We want the density of Co4Si3Ge (R3) to come to 7.584 g/cm³, within 0.010 g/cm³, and ask which pressure achieves this. The answer comes from r2SCAN calculations in GPAW 26.7.0. We can carry out runs at 0, 2.5, 5 and 7.5 GPa and at no other settings.

Starting at 0 GPa, we find 7.431 g/cm³. So far the value is too low. Physics gives a clear hint here: pressure raises the density. Following that hint, we move to 2.5 GPa and obtain 7.510 g/cm³. By a straight-line estimate from the two latest runs, we need about 4.8 GPa. The closest setting is 5 GPa, which gives 7.586 g/cm³. This is within the tolerance, and the search ends here after three runs.